### Crystals that contain magnesium: search for a crystal with the required formation energy

The objective was a formation energy of -0.975 eV/atom, within 0.050 eV/atom, from one of 8 crystals that contain magnesium. Candidates were calculated one after another in MACE with MACE-MPA-0. Earlier calculations had given the following values of volume per atom for the candidates.

```json
[
  {"candidate": "Mg2Ge2AsP3", "structure": "C2", "volume per atom (Å³)": 23.03},
  {"candidate": "MgNb2S4", "structure": "Pnnm", "volume per atom (Å³)": 18.04},
  {"candidate": "Mg2Zn2TeSe2S", "structure": "Fmm2", "volume per atom (Å³)": 25.95},
  {"candidate": "MgPb2TeO6", "structure": "Fm-3m", "volume per atom (Å³)": 13.22},
  {"candidate": "MgZn2O3", "structure": "Immm", "volume per atom (Å³)": 10.00},
  {"candidate": "MgZnCd2S4", "structure": "Amm2", "volume per atom (Å³)": 25.21},
  {"candidate": "MgZn3S4", "structure": "P-43m", "volume per atom (Å³)": 20.91},
  {"candidate": "MgCr4Te8", "structure": "R-3m", "volume per atom (Å³)": 27.49}
]
```

Earlier results for crystals that contain magnesium showed that those with a larger volume per atom mostly had a higher formation energy. This trend was used to choose the next candidate.

1. The first candidate was MgPb2TeO6, with a formation energy of -1.611 eV/atom.
2. Too low. The next candidate, MgZn3S4, had a larger volume per atom (20.91 Å³) and gave -0.960 eV/atom.

This crystal fulfilled the target, -0.975 eV/atom, and the search ended after two runs.